Among 15 crystals that contain selenium, one with a mean nearest-neighbour distance of 2.6861 Å is sought, within 0.0400 Å. The mean nearest-neighbour distance comes from PET-OMat-S runs in UPET 0.3.1, one candidate after the other. Candidates with their known mean atomic mass:

| candidate | mean atomic mass (u) |
|---|---|
| Cd2Hg2SeS3 (Amm2) | 100.14 |
| K6NbSbSe8 (R3) | 67.56 |
| HfTiSe4 (Cmmm) | 90.37 |
| Mn2SeS (P3m1) | 55.23 |
| CaCdSeS (Pmm2) | 65.88 |
| Pb3TeSe2 (C2/c) | 151.19 |
| SrCoSeO2 (P4/mmm) | 51.50 |
| Na4SeSO8 (F222) | 23.64 |
| CdSnSe (Cmme) | 103.36 |
| MgPb2SeS2 (Imm2) | 96.97 |
| TaNbSe5 (Cmcm) | 95.53 |
| CrAuSe2 (P-3m1) | 101.73 |
| Zn3CdSeS3 (R3m) | 60.46 |
| FeHSe2 (Pnnm) | 53.70 |
| ZnCdSe2 (Cm) | 83.93 |

Earlier results for crystals that contain selenium show that those with a higher mean atomic mass mostly have a larger mean nearest-neighbour distance. This guides the choice of candidate.

The first candidate is K6NbSbSe8, with a mean nearest-neighbour distance of 2.8022 Å. The result exceeds the target, so a crystal with a lower mean atomic mass follows. Mn2SeS, with 55.23 u, gives 2.4744 Å. A linear estimate from the last two results gives a mean atomic mass of about 63.19 u. The closest remaining candidate is CaCdSeS, with 65.88 u. It gives 2.6598 Å. That matches 2.6861 Å within the tolerance. The search stops after three runs.